**Finding the strain along [110] under uniaxial stress at which Zn2Au (I4/mmm) reaches a target mean nearest-neighbour distance**

Which strain along [110] under uniaxial stress gives Zn2Au (I4/mmm) a mean nearest-neighbour distance of 2.704 Å? We accept results within 0.001 Å. The calculations use UPET with PET-MAD-S 1.6. The choice is limited to 0, +0.75, +1.5 and +2.25 %. A run at a setting in between is not possible.

The first run, at +0.75 %, gives 2.717 Å.

This is too high. One run does not show which way to go, so we try 0 %. It gives 2.726 Å.

We draw a straight line through the last two results. It meets the target near +1.83 %. We run at +1.5 %, the closest setting, and get 2.710 Å.

A straight line through the last two runs reaches the target at about +2.06 %. The nearest available setting is +2.25 %. It gives 2.704 Å.

That is within the tolerance, so the search stops here.